Target: a transverse speed of sound of 5.541 km/s, within 0.100 km/s, among 14 crystals of space group Cm. Calculations run one candidate at a time, with PET-OMAD-S in UPET. Known mean nearest-neighbour distance of the candidates, taken from earlier calculations:

| candidate | mean nearest-neighbour distance (Å) |
|---|---|
| Ga3InN4 | 1.9689 |
| In5As2P3 | 2.5633 |
| TaNbSb2 | 2.7685 |
| Sc5AlN6 | 2.0704 |
| Cd2TeSe | 2.6924 |
| PtW2Si3 | 2.5657 |
| Ge11Sn | 2.4664 |
| Si4GeSnPbC5 | 2.0028 |
| Si3GeSn2 | 2.4457 |
| MgZn3O4 | 1.9688 |
| Si9C | 2.1744 |
| Si3GeSnPb3 | 2.5479 |
| MgPb4Se2S3 | 2.7912 |
| Si4GeSnC6 | 1.9079 |

The choice follows earlier results for crystals of space group Cm: those with a larger mean nearest-neighbour distance mostly have a lower transverse speed of sound.

The search begins with Ge11Sn, whose transverse speed of sound is 2.573 km/s. That is below the target, so the next candidate should have a smaller mean nearest-neighbour distance: Si4GeSnC6, whose mean nearest-neighbour distance is 1.9079 Å. It gives 5.549 km/s. The search ends here, with this crystal as the answer.